The search covers 12 crystals that contain scandium, looking for an effective hole mass of 0.45 mₑ give or take 0.06 mₑ. Each candidate is calculated in turn, with WC in SIESTA 5.4.2.

Values of band gap for the candidates come from earlier calculations and are given below.

```
candidate     structure  band gap (eV)
ScInGe2O7            C2            2.6
ScAlGa2O6          C2/m            1.7
ScTaO4             Cmmm            2.5
Sc5In2N7           R-3m            0.7
Sc5InN6              Cm            1.0
Sr2ScNbO6          I4/m            3.0
Sc4AlGa3N8           Cm            0.7
ScAl2BiO6            R3            2.7
ScIn5N6            P31m            0.7
ScGa2BiO6            R3            2.8
ScGa2InS6            R3            1.1
Sc4AlGa2InN8         Cm            0.8
```

Earlier results suggest a rule for crystals that contain scandium. Those with a larger band gap mostly show a larger effective hole mass, and the next candidate is picked accordingly.

ScAl2BiO6 is calculated first and gives 1.57 mₑ.

Since the value is too high, ScGa2InS6 is chosen for its smaller band gap of 1.1 eV. Its result is 0.89 mₑ.

That is too high, so next comes a crystal with a smaller band gap: Sc5In2N7, at 0.7 eV. It gives 0.40 mₑ.

This crystal is the one sought. The search is complete after three runs.